Which of 17 crystals that contain molybdenum has a Drude plasma energy of 6.003 eV, within 0.100 eV? We calculate the Drude plasma energy for one candidate at a time, with PBEsol in the unnamed code. Past calculations have worked out the Fermi velocity for each of these crystals. The table below collects them.

```
candidate   structure  mean Fermi velocity (×10⁵ m/s)
NbWMo2         P4/mmm                           7.311
Nb2RuMo        P4/mmm                           4.039
WMo              Cmmm                           7.769
AgPtMo2          Pmm2                           3.805
PtRhMo2          P4mm                           4.863
Cu2RuMo        P4/mmm                           3.550
NbMo             Cmmm                           7.919
PtWMo2         P4/mmm                           6.057
Ir3Mo           P-6m2                           4.734
Al3Mo      Cu3Au type                           3.903
CuIrMo2          Pmm2                           3.934
WMo            P2_1/m                           7.398
W2Mo            P-3m1                           7.943
Rh3Mo           P-6m2                           3.596
TaMoN2           Pmm2                           4.528
AlRhRuMo         P4mm                           5.001
TaMo3            Cmmm                           7.157
```

Among crystals that contain molybdenum, a higher Fermi velocity mostly goes with a higher Drude plasma energy, according to earlier results. The search uses this to pick the next candidate.

1. NbMo comes first. It gives 8.306 eV.
2. Too high. AlRhRuMo has a lower Fermi velocity, namely 5.001 ×10⁵ m/s, so it comes next. It gives 5.934 eV.

So the search has found its crystal. It took two runs.